Dependence of the band gap of ZnS (wurtzite) on biaxial strain in the (11-20) plane

The biaxial strain in the (11-20) plane required for the band gap of ZnS (wurtzite) to reach 3.533 eV, within a tolerance of 0.005 eV, is located by a series of HSE06@PBE runs in GPAW. The crystal structures had been relaxed beforehand with PBEsol. The search was confined to the discrete settings -3, -2, -1 and 0 %.

The first run, at 0 %, gives 3.488 eV.
The value from the first run at an extreme setting was found to be too low, which left settings on one side only. -2 % was taken next and gave 3.562 eV.
A linear estimate from the last two runs places the target near -1.2 %, so the closest available setting, -1 %, is used next and yields 3.534 eV.
With this value, the target of 3.533 eV is reached within the tolerance after three runs, and the search was stopped.

The following table gives all runs described above, in the sequence in which they were carried out.

```
strain (%),band gap (eV)
0,3.488
-2,3.562
-1,3.534
```